Using MACE-MPA-0+D3(BJ) in MACE, we search for the pressure that brings the density of ScSn2BiO6 (Imm2) to 6.751 g/cm³, accepting any result within 0.020 g/cm³. The calculations can be done at 0, 2, 4 and 6 GPa and at no other settings.

A first run at 0 GPa yields 6.374 g/cm³. Our current value was too low. Physics helps here: pressure raises the density. That fixes the side of the next setting, 4 GPa, and the run there gave 6.743 g/cm³. This lies close enough to the target value of 6.751 g/cm³, so no further runs are needed.